The question was which of 10 crystals that contain molybdenum had a formation energy of -2.1807 eV/atom, within 0.0900 eV/atom. It was answered by RPBE calculations in the unnamed plane-wave code, one candidate after another. The table below gives the known mean atomic mass of each candidate.

```
candidate	structure	mean atomic mass (u)
CoMo	CsCl type	77
CuAg2Mo2	I4mm	94
CuRh2Mo2	I4mm	92
ZrMoN2	P-6m2	54
Ba2FeMoO6	Fm-3m	52
Ba2CoMoO6	Fm-3m	53
CuPt2Mo2	I4mm	129
Ba2ZnMoO6	Fm-3m	53
NbW2Mo	Pmmm	139
CoMo	P4/mmm	77
```

For crystals that contain molybdenum, earlier results indicated that the formation energy is mostly higher where the mean atomic mass is higher. This was used to pick candidates. First, CoMo (CsCl type) was calculated, giving 0.2547 eV/atom. The result was above the target, and the next candidate was chosen with a lower mean atomic mass. This was Ba2FeMoO6 (52 u), which gave -2.1114 eV/atom. The value was within the tolerance, so this crystal was taken as the result of the search.